Identification of a crystal with a prescribed maximum zone-centre phonon frequency without LO shift among crystals that contain silver

A maximum zone-centre phonon frequency without LO shift of 151.7 cm⁻¹, within 5.0 cm⁻¹, is sought among 14 crystals that contain silver. For this purpose, the candidates are calculated individually with LAMMPS at the EAM level.

For each candidate, the mean nearest-neighbour distance has been obtained in earlier calculations. These values are collected in the table below.

```
candidate   structure  mean nearest-neighbour distance (Å)
Co3Ni2Ag        P-3m1                               2.5124
Ag2Au       CdI2 type                               2.8696
CoAg            P-3m1                               2.5849
Co2NiAg          P4mm                               2.5255
Al2Cu3Ag3        R-3m                               2.5944
Co2CuAg         P-6m2                               2.5595
CuAg3      Cu3Au type                               2.8167
Co3CuAg2         P3m1                               2.5843
Ni2AgAu          Pmm2                               2.6796
TiCo2Ag         P-6m2                               2.6809
Cu2AgAu        P4/mmm                               2.6997
Al2CuAg           R3m                               2.7377
NiAg3            Cmmm                               2.8186
Fe2Ag3Pd3        P4mm                               2.7199
```

For crystals that contain silver, a larger mean nearest-neighbour distance has been found in earlier results to go mostly with a lower maximum zone-centre phonon frequency without LO shift, and the selection was guided accordingly.

Starting with Co2NiAg, a value of 278.3 cm⁻¹ is obtained. A crystal with a larger mean nearest-neighbour distance is required because the result lies above the target. NiAg3, with a mean nearest-neighbour distance of 2.8186 Å, is calculated next and gives 208.3 cm⁻¹. Since the value is too high, the search moves to a larger mean nearest-neighbour distance. For Ag2Au, with 2.8696 Å, 149.3 cm⁻¹ is obtained. This is within the tolerance of the target, 151.7 cm⁻¹, and this crystal is therefore identified as the one sought. The search ended after three runs.